Which biaxial strain in the (010) plane gives Ti3WSi4 (Pmm2) the wanted density

Runs with PET-OMAD-S in UPET were used to locate the biaxial strain in the (010) plane at which the density of Ti3WSi4 (Pmm2) equals 6.31 g/cm³ to within 0.01 g/cm³. Calculations can only be done at -1, -0.5, 0, +0.5 and +1 %.

At -0.5 %, the first calculation gives 6.36 g/cm³.

So far the value is too high. The next setting follows from the fact that stretching a crystal usually lowers its density, which points to +0.5 %. Its result is 6.26 g/cm³.

The straight line through the two most recent points crosses the target at about 0.00 %. Running at 0 %, the nearest option, gives 6.31 g/cm³.

This is close enough to 6.31 g/cm³, and the search ends after three runs.

The runs from the description above, listed in the order they were done:

| strain (%) | density (g/cm³) |
|---|---|
| -0.5 | 6.36 |
| 0.5 | 6.26 |
| 0 | 6.31 |